The task is to find, among 15 crystals of space group I-42m that contain selenium, one with a formation energy of -0.93 eV/atom within 0.03 eV/atom. Candidates are calculated one after another using PET-OMat-S in UPET. Earlier calculations have already provided the mean nearest-neighbour distance for all the candidates, which are listed here.

| candidate | mean nearest-neighbour distance (Å) |
|---|---|
| MgIn2Se4 | 2.62 |
| AlInTl2Se4 | 2.70 |
| MgGa2Se4 | 2.48 |
| Rb3NbSe4 | 2.80 |
| ZnAu2SnSe4 | 2.56 |
| Cu3AsSe4 | 2.42 |
| MgAg2SiSe4 | 2.44 |
| HfCoCu2Se4 | 2.44 |
| ZnCu2GeSe4 | 2.43 |
| Mn2GaAgSe4 | 2.51 |
| MgCu2SnSe4 | 2.48 |
| MgAl2Se4 | 2.46 |
| Zn2GaAgSe4 | 2.49 |
| BaLi2SnSe4 | 2.68 |
| Cu3SbSe4 | 2.45 |

To guide the choice, we rely on earlier results for crystals of space group I-42m that contain selenium: where the mean nearest-neighbour distance is larger, the formation energy is mostly lower. The first candidate is Mn2GaAgSe4, whose formation energy comes out at -0.44 eV/atom. This is too high, so the next candidate should have a larger mean nearest-neighbour distance: BaLi2SnSe4, with 2.68 Å. It gives -1.18 eV/atom. The last two results, joined by a straight line, point to a mean nearest-neighbour distance near 2.62 Å. We therefore try MgIn2Se4 (2.62 Å), the nearest remaining candidate, and obtain -0.75 eV/atom. After three runs, the search stops without a match. Judging by the results so far and the rule that guided the search, the crystal we want should have a mean nearest-neighbour distance between 2.62 Å and 2.68 Å, but none of the untried candidates falls in that range. The closest result was that of MgIn2Se4, at -0.75 eV/atom.